Maximum zone-centre phonon frequency without LO shift among crystals that contain lithium

This search looks for a crystal among 15 crystals that contain lithium whose maximum zone-centre phonon frequency without LO shift comes to 795.89 cm⁻¹, to within 20.00 cm⁻¹. Each is calculated in turn with MACE-MPA-0 in MACE 0.3.16.

For each candidate, bulk modulus is already known from earlier calculations:

| candidate | bulk modulus (GPa) |
|---|---|
| KLiTi4O8 (F-43m) | 129 |
| Li4MgPbO4 (C2/m) | 72 |
| LiPdSn2 (Heusler) | 67 |
| Li3NbGa3O8 (R-3m) | 99 |
| NaLiNb2O6 (Cmmm) | 134 |
| LiZnGe (P6_3mc) | 47 |
| Li2ScBiS4 (C2/m) | 43 |
| LiMg2In2Pd3 (P-4m2) | 81 |
| LiZn3SbO6 (R-3c) | 130 |
| LiGaTe2 (R3m) | 27 |
| CsLiNb2O6 (P4/mmm) | 160 |
| KLiTa2O6 (Pmm2) | 139 |
| LiZn2O3 (C2/c) | 118 |
| Li2GaInO4 (C2/m) | 97 |
| NaLiCu2O4 (P-1) | 69 |

Among crystals that contain lithium, earlier results link a higher bulk modulus to a higher maximum zone-centre phonon frequency without LO shift in most cases. The search uses this to pick the next candidate.

1. The first crystal calculated is LiMg2In2Pd3, with a maximum zone-centre phonon frequency without LO shift of 329.72 cm⁻¹.
2. Result too low. Next candidate CsLiNb2O6, bulk modulus 160 GPa, higher than before. Result 792.76 cm⁻¹.

Target met. This crystal ends the search after two runs.